### A search of point defects in crystals that contain aluminium for a specified maximum gap near the Fermi level

Using PBEsol in VASP 6.6.1, the maximum gap near the Fermi level is calculated for one candidate after another, in order to find which of 12 point defects in crystals that contain aluminium reaches 5.477 eV within 0.200 eV.

For each candidate, the distance to the site's neighbours has already been calculated. The values are as follows.

| candidate | crystal structure | defect | mean distance to neighbours (Å) |
|---|---|---|---|
| ScAlO3 | R3c | Ga-doped, cell of 40 atoms | 1.9878 |
| Al5GaSb6 | Cm | 16.7% Te | 2.7340 |
| AlGa4N5 | I-4 | Se-doped, cell of 30 atoms | 2.3559 |
| Al2AsP | R3m | In-doped, cell of 28 atoms | 2.5598 |
| AlInO3 | R3c | W-doped, cell of 40 atoms | 2.1011 |
| AlGa2N3 | P3m1 | O-doped, cell of 48 atoms | 1.9901 |
| AlGaO3 | R32 | P-doped, cell of 40 atoms | 2.2268 |
| AlPO4 | I-4 | Si-doped, cell of 30 atoms | 1.6396 |
| Al3Sb2As | P3m1 | 6.25% Si | 2.4378 |
| AlGa2In2N5 | Imm2 | 20% C | 2.0775 |
| Al4CdO7 | C2/c | 6.25% Hg | 2.1756 |
| Al2InN3 | P3m1 | O-doped, cell of 36 atoms | 2.0851 |

The choice is guided by earlier results for point defects in crystals that contain aluminium: where the distance to the site's neighbours is larger, the maximum gap near the Fermi level mostly takes a smaller value. The search begins with O-doped AlGa2N3. Its maximum gap near the Fermi level is calculated to be 2.018 eV. The result lies below the target. The next choice is therefore Si-doped AlPO4, whose distance to the site's neighbours of 1.6396 Å is smaller. Its result is 5.502 eV. This crystal is therefore the one sought, and the search ends.